Of 11 films that contain oxygen, we looked for one with an ionisation energy of 8.2 eV to within 0.1 eV, calculating the ionisation energy with HSE06 in VASP 6.6.1 for one candidate at a time. The geometries used here came from an earlier relaxation with PBE. The band gap of each candidate was known from earlier calculations:

```
candidate       crystal structure                    film  band gap (eV)
Cu2O(111)                   Pn-3m                   7.4 Å            1.9
Mg2ZnO3(001)                    –  9 Å, Mg at the surface            2.8
Cs2O(11-20)                  R-3m                   8.5 Å            1.4
MgCO3(110)                   Pnma                   9.4 Å            5.9
SrBiBrO2(100)                Cmcm                  11.7 Å            2.7
TiSnO4(010)                  Cmmm                  10.1 Å            3.0
ZnCdO2(11-20)                 R3m                   6.9 Å            2.2
HfO2(001)                I4_1/amd                   7.9 Å            5.2
Cu3AuSO(11-20)                R3m                   9.8 Å            1.9
BiVO4(001)                 I4_1/a                  11.8 Å            3.5
Na2BiSbO4(100)                 C2                  14.7 Å            2.4
```

Among films that contain oxygen, earlier results had shown that the ionisation energy was mostly higher where the band gap was larger. We used this to pick candidates.

We started with Cu3AuSO(11-20), which gave 6.0 eV. The value fell short of the target, so we moved to a larger band gap and took BiVO4(001) (3.5 eV), which gave 8.2 eV. With this result the crystal was identified, and the search was complete.